The aim is to establish the biaxial strain in the (0001) plane for which the volume per atom of SnPbSeS (R3m) lies within 0.040 Å³ of 27.395 Å³. To this end, runs at several settings were made with PET-MAD-S 1.6 in UPET 0.3.1. It should be understood that results can be obtained solely at -1.6, -0.8, 0, +0.8 and +1.6 %.

Starting at 0 %, one obtains 27.111 Å³. The value obtained so far is too low. Since stretching a crystal usually gives it more volume, the next run is made at +0.8 %, which gives 27.289 Å³. On a linear estimate from the preceding two runs, the target should be met near +1.28 %. The next run is at +1.6 %, the nearest setting available, and gives 27.474 Å³. Although the target of 27.395 Å³ is enclosed by the results for +0.8 % and +1.6 %, two neighbouring settings, both miss the tolerance. The best available setting is therefore +1.6 %, with 27.474 Å³. By linear interpolation, the target would be reached at about +1.26 %.